Among 12 crystals of three elements, I want the one whose maximum zone-centre phonon frequency without LO shift comes to 448.3 cm⁻¹ within 20.0 cm⁻¹. The maximum zone-centre phonon frequency without LO shift is calculated with PBEsol in the unnamed plane-wave code, candidate by candidate.

The mean atomic mass of each candidate, known before the search:

<table>
<tr><th>candidate</th><th>structure</th><th>mean atomic mass (u)</th></tr>
<tr><td>NaNbS3</td><td>R3c</td><td>42.42</td></tr>
<tr><td>LiZnSb</td><td>P4/nmm</td><td>64.69</td></tr>
<tr><td>AlCuRh2</td><td>Pmm2</td><td>74.09</td></tr>
<tr><td>RbCd4P3</td><td>R-3m</td><td>78.50</td></tr>
<tr><td>GaIn3P4</td><td>Cmmm</td><td>67.26</td></tr>
<tr><td>PtRhMo2</td><td>Pmm2</td><td>122.47</td></tr>
<tr><td>WSi3C4</td><td>P3m1</td><td>39.52</td></tr>
<tr><td>Zn5Te3S2</td><td>R3m</td><td>77.38</td></tr>
<tr><td>HfMoN</td><td>P3m1</td><td>96.15</td></tr>
<tr><td>BaGa3Cu</td><td>I4mm</td><td>82.01</td></tr>
<tr><td>Sn3Se2S</td><td>Immm</td><td>91.02</td></tr>
<tr><td>Ga2In5As7</td><td>R3m</td><td>88.43</td></tr>
</table>

My choice follows earlier results for crystals of three elements, in which a higher mean atomic mass mostly came with a lower maximum zone-centre phonon frequency without LO shift.

First candidate: WSi3C4. Its maximum zone-centre phonon frequency without LO shift comes out as 831.7 cm⁻¹. Since the value is too high, I pick BaGa3Cu, whose mean atomic mass is higher at 82.01 u. Result: 176.3 cm⁻¹. Drawing a straight line through the last two points, I expect the target near a mean atomic mass of 64.38 u. I take LiZnSb (64.69 u) and get 258.5 cm⁻¹. Too low, so next a crystal with a lower mean atomic mass: NaNbS3, at 42.42 u. It gives 459.3 cm⁻¹. This crystal meets the target of 448.3 cm⁻¹, and the search is over.